Fermi velocity of Ni2AsBr (P-6m2) as a function of pressure

The pressure is varied until the Fermi velocity of Ni2AsBr (P-6m2) equals 4.2 ×10⁵ m/s to within 0.1 ×10⁵ m/s. Each run is a calculation with PBEsol in the unnamed plane-wave code. Runs can be carried out at 0, 5, 10 and 15 GPa only.

An initial calculation at 0 GPa yields 3.3 ×10⁵ m/s.
At the extreme setting used first, the computed value is too low. The remaining settings lie on a single side, and 10 GPa is taken next. It gives 4.2 ×10⁵ m/s.
The deviation from 4.2 ×10⁵ m/s is within the tolerance. The search is therefore complete after two runs.